The aim is to find the strain along [11-20] under uniaxial stress at which MoS2 (P6_3/mmc) has a minimum direct gap of 1.82 eV (within 0.01 eV), using LDA calculations carried out with SIESTA. At -1.5, -0.75, 0, +0.75 and +1.5 %, and at no other setting, runs could be performed.

At 0 %, the initial value is 1.76 eV.

With the result too low and no direction yet known, a second calculation at -1.5 % gives 1.83 eV.

With this value inside the tolerance, the search is complete.